# Search for the biaxial strain in the (001) plane that gives HfO2 (P4_2/nmc) the wanted minimum direct gap

Calculations with PBEsol (Quantum ESPRESSO) were used to establish which biaxial strain in the (001) plane brings the minimum direct gap of HfO2 (P4_2/nmc) to 4.363 eV, with a tolerance of 0.030 eV. Only the settings 0, +1, +2 and +3 % were accessible in the calculations.

The first run, at +3 %, gives 4.145 eV.

Here the opening run sat at a limit of the range and came out too low. The search therefore turns to the remaining side, where +2 % gives 4.369 eV.

This lies within the tolerance, so the search ends here.

Exactly 4.363 eV would correspond to about +2.03 %, as interpolation between the runs shows.